This section identifies which of 8 crystals of space group P-6m2 that contain antimony has a maximum zone-centre phonon frequency without LO shift of 235 cm⁻¹, within 3 cm⁻¹. We calculated candidates one by one with PBEsol in the unnamed code.

The candidates and their bulk modulus, taken from earlier calculations, are given below.

| candidate | bulk modulus (GPa) |
|---|---|
| K2ZnCdSb2 | 25 |
| InAu2Sb | 96 |
| Mo2SbP | 192 |
| Cu2AgSb | 101 |
| Sr2NiCuSb2 | 59 |
| InPd2Sb | 120 |
| InCu2Sb | 93 |
| InAg2Sb | 76 |

Earlier results for crystals of space group P-6m2 that contain antimony show that those with a higher bulk modulus mostly have a higher maximum zone-centre phonon frequency without LO shift. We used this to guide the choice.

1. We began with InAg2Sb, which gives 189 cm⁻¹.
2. To raise the result, we chose Cu2AgSb, whose bulk modulus is higher (101 GPa). This gives 257 cm⁻¹.
3. A straight line through the last two results points to a bulk modulus near 93 GPa. The nearest candidate left is InCu2Sb (93 GPa), and it gives 234 cm⁻¹.

It is therefore the crystal we were looking for. The search took three runs.